We searched 10 films with (111) faces for a surface energy of 0.41 J/m² (within 0.06 J/m²). The surface energy of each candidate was computed in turn with PBE in VASP 6.6.1.

The mean nearest-neighbour distance of each candidate is known from earlier calculations and is listed below.

| candidate | crystal structure | film | mean nearest-neighbour distance (Å) |
|---|---|---|---|
| Mg2Ge(111) | antifluorite | 14.8 Å | 2.746 |
| Cu(111) | fcc | 12.6 Å | 2.557 |
| YB6(111) | Pm-3m | 11.8 Å | 1.805 |
| AuPt3(111) | Cu3Au type | 11.6 Å | 2.812 |
| Ir2P(111) | antifluorite | 6.5 Å | 2.380 |
| Pd3Sn(111) | Cu3Au type | 7.0 Å | 2.818 |
| K(111) | bcc | 7.6 Å | 4.442 |
| LaBi3(111) | Cu3Au type | 8.7 Å | 3.410 |
| LiPd3(111) | Cu3Au type | 4.5 Å | 2.711 |
| Co(111) | Fd-3m | 13.2 Å | 2.393 |

For films with (111) faces, earlier results indicate that the surface energy is mostly lower where the mean nearest-neighbour distance is larger. We rely on this when choosing candidates. Calculating LiPd3(111) first, we find a surface energy of 1.19 J/m². The value lies above the target, so we move to LaBi3(111), whose larger mean nearest-neighbour distance of 3.410 Å should help. It gives 0.38 J/m². This is close enough to 0.41 J/m² to satisfy the tolerance, and we take this crystal as the result.